Adjusting share of V replaced by Mo to reach a target density of states near the Fermi level in VB2 (P6/mmm)

For VB2 (P6/mmm), the share of V replaced by Mo is varied until the density of states near the Fermi level comes to 0.39 states/eV per atom within 0.01 states/eV per atom, with each run calculated by revPBE in SIESTA. As input, the calculations used structures previously relaxed with PBEsol. The available settings are 0, 33.3, 66.7 and 100 %, and runs at settings in between are not possible.

The first run, at 66.7 %, gives 0.47 states/eV per atom. Next comes 33.3 %, because the value is too high and one run alone does not tell which way to go. This gives 0.44 states/eV per atom. The last change moved toward the target without reaching it, and 0 %, further on, gives 0.39 states/eV per atom. The search is complete after three runs, since the value meets the tolerance.